This section finds, by PBE calculations in VASP 6.6.1, the biaxial strain in the (0001) plane at which the Fermi velocity of Ru (hcp) comes within 0.020 ×10⁵ m/s of 6.282 ×10⁵ m/s. Calculations are available only at 0, +1, +2 and +3 %.

An initial calculation at 0 % gives 6.386 ×10⁵ m/s. The value from the first run, taken at the outermost setting, was too high. This left one side of the range open, and +1 % was tried next, with the result 6.272 ×10⁵ m/s.

This satisfies the tolerance for the target value 6.282 ×10⁵ m/s, and the search ends after two runs. The setting for exactly 6.282 ×10⁵ m/s, interpolated from the runs, is about +0.91 %.